# Determination of the strain along [1-100] under uniaxial stress at which MoS2 (P6_3/mmc) reaches a target transverse strain

Target: transverse strain of MoS2 (P6_3/mmc) equal to 0.409 %, tolerance 0.040 %. Variable: strain along [1-100] under uniaxial stress. Method: LDA. Program: CP2K. Runs are available only at the following settings: -2, -1, +1 and +2 %.

At +1 %, the calculated value is -0.199 %. As a crystal that is stretched in one direction usually shrinks across it, a value that is too low indicates on which side to continue. The next run uses -1 % and yields 0.213 %. A straight line through the last two runs reaches the target at about -2.0 %. The nearest available setting is -2 %, which gives 0.424 %. The tolerance is met. No further runs are made.